The search covers 8 crystals that contain magnesium and stops at one whose volume per atom is 18.8 Å³, within 0.4 Å³. Calculations use PBE in the unnamed plane-wave code, one candidate per run.

The known mean atomic mass of the candidates is as follows.

| candidate | structure | mean atomic mass (u) |
|---|---|---|
| SrMg6Mo | P4/mmm | 41.2 |
| MgCdSeS2 | Immm | 56.0 |
| Mg3Be | I4/mmm | 20.5 |
| NaMg2Si2 | P-3m1 | 25.6 |
| MgNb2O4 | Cmcm | 39.2 |
| Mg2C | Pn-3m | 20.2 |
| Mg3Hf | I4/mmm | 62.9 |
| MgBe2SO2 | P4/mmm | 17.7 |

Earlier results for crystals that contain magnesium show that those with a higher mean atomic mass mostly have a larger volume per atom. The search uses this to choose the next candidate.

For NaMg2Si2, the first candidate, the result is 22.2 Å³. Since the value is above the target, a crystal with a lower mean atomic mass is chosen next. This is MgBe2SO2, at 17.7 u, and it gives 13.1 Å³. A straight line through the last two results puts the target at a mean atomic mass of about 22.6 u. Of the remaining candidates, Mg3Be comes nearest, at 20.5 u, and gives 18.6 Å³. The result is close enough to the target, and the search stops at this crystal.